Calculations with PBE+D3(BJ) in GPAW are used to find, among 12 crystals of three elements, one whose effective hole mass is 1.450 mₑ within 0.050 mₑ. Candidates are taken one at a time. The geometries were taken from an earlier relaxation with PBE. The table below gives the band gap of each candidate, taken from earlier calculations.

| candidate | band gap (eV) |
|---|---|
| Mg4Te3Se (P3m1) | 1.972 |
| AlGa3O6 (R3) | 3.020 |
| AlGaS3 (R-3) | 1.376 |
| Al2SbAs (Pmc2_1) | 0.891 |
| Al2SbAs (Pca2_1) | 1.247 |
| Li3PS4 (I-42m) | 2.789 |
| MgZn5O6 (R3) | 1.130 |
| Ga3In2P5 (Imm2) | 0.919 |
| Al2B3As5 (C2) | 0.992 |
| Li4CdP2 (R-3m) | 0.699 |
| ZnBi2S4 (I-42d) | 1.276 |
| Be3HgS4 (P3m1) | 1.065 |

Earlier results for crystals of three elements show that those with a larger band gap mostly have a larger effective hole mass. This trend, which holds for crystals of three elements, guides the choice of candidates.

1. For AlGa3O6, the first candidate, the effective hole mass comes out at 1.535 mₑ.
2. This is too high, so the next candidate has a smaller band gap: Li3PS4, with 2.789 eV. It gives 1.429 mₑ.

The search therefore ends here, after two runs, with this crystal as the answer.